Finding the right share of Mg replaced by Cd for a chosen transverse speed of sound in MgO (rock salt)

At which share of Mg replaced by Cd does the transverse speed of sound of MgO (rock salt) reach 5.27 km/s, to within 0.20 km/s? Calculations with SevenNet-l3i5 in SevenNet can answer that. The search is confined to 0, 25, 50, 75 and 100 %, as these are the only settings at which runs can be made.

The first run, at 50 %, gives 3.22 km/s. Since the result falls short and one run cannot tell the direction, another run at 0 % is made. The result is 5.35 km/s. With that, the target of 5.27 km/s is met within the tolerance after two runs.